We're looking among 13 films that contain oxygen for one with an ionisation energy of 3.62 eV, give or take 0.20 eV. Each candidate is calculated with PBEsol in VASP 6.6.1, one after the other. From earlier calculations, we already know the band gap of each candidate:

\begin{tabular}{lrrr}
\hline
candidate & crystal structure & film & band gap (eV) \\
\hline
SrCaTi2O6(100) & I-42m & 8.1 Å & 2.453 \\
KTlO(010) & C2/m & 7.2 Å & 1.431 \\
Hf3W2O10(001) & – & 8 Å, W at the surface & 0.145 \\
Sr2InPO6(110) & Fm-3m & 8.2 Å & 0.156 \\
ZrTiO4(100) & C2 & 4.9 Å & 3.873 \\
SiO2(0001) & P3\_121 & 16.4 Å & 3.786 \\
GaAgO2(11-20) & P3m1 & 6.3 Å & 0.833 \\
CdSnO3(11-20) & R-3 & 11.0 Å & 1.093 \\
TaNbO5(010) & P2\_1/m & 3.8 Å & 2.730 \\
Ta2ZnO6(001) & C2 & 17.5 Å & 3.882 \\
MgTiO3(001) & C2/m & 6.4 Å & 3.079 \\
LiMnPO4(100) & I-4 & 4.8 Å & 2.185 \\
Sr2FeClO3(100) & P4/nmm & 3.9 Å & 0.558 \\
\hline
\end{tabular}

Earlier results for films that contain oxygen show that those with a larger band gap mostly have a higher ionisation energy. That gives us a way to choose the next candidate.

First we calculate TaNbO5(010). The result is 6.77 eV.

The result is above the target, so we pick a crystal with a smaller band gap, namely Sr2InPO6(110) at 0.156 eV, and get 5.15 eV.

The value is above the target, so we move to Hf3W2O10(001), with its smaller band gap of 0.145 eV. It gives 3.77 eV.

That is within the tolerance, so this crystal is the one we were looking for, found after three runs.